There are 9 crystals of space group C2 to choose from. The target is a Debye temperature of 169.4 K, with a tolerance of 10.0 K. The candidates are calculated one after another with PET-OMat-S in UPET.

The mean atomic mass is already known for every candidate. It is listed in the table below.

| candidate | mean atomic mass (u) |
|---|---|
| HfTiSi2Ge2 | 71.3 |
| AlIn3Cu2Au2Te8 | 119.6 |
| Mg3Zn3In4N8 | 46.7 |
| Mg2Hg2Ge3PbAs8 | 92.1 |
| Ni5PdC2 | 53.0 |
| Cd2Cu3AgSn2Se8 | 87.0 |
| Cd2Sn2AsP3 | 78.8 |
| Sc3B5N8 | 18.8 |
| ZnCuAgSnSe4 | 83.9 |

Earlier results for crystals of space group C2 show a trend. Those with a higher mean atomic mass mostly have a lower Debye temperature. We use this to guide the choice.

For the first run, I chose ZnCuAgSnSe4. Its calculated Debye temperature is 209.5 K. This result is too high. So the next candidate should have a higher mean atomic mass. I chose Cd2Cu3AgSn2Se8, with a mean atomic mass of 87.0 u. It gives 201.0 K. The value lies above the target. A crystal with a higher mean atomic mass is therefore next. This is Mg2Hg2Ge3PbAs8, at 92.1 u. The result is 218.8 K. The result for Mg2Hg2Ge3PbAs8 moved away from the target, against the rule of thumb. So the mean atomic mass is not all that counts. The search continues. Since the value is too high, the search moves to a higher mean atomic mass. The next candidate is AlIn3Cu2Au2Te8, with 119.6 u. It gives 172.9 K. The result lies within the tolerance. This crystal is the answer, found after four runs.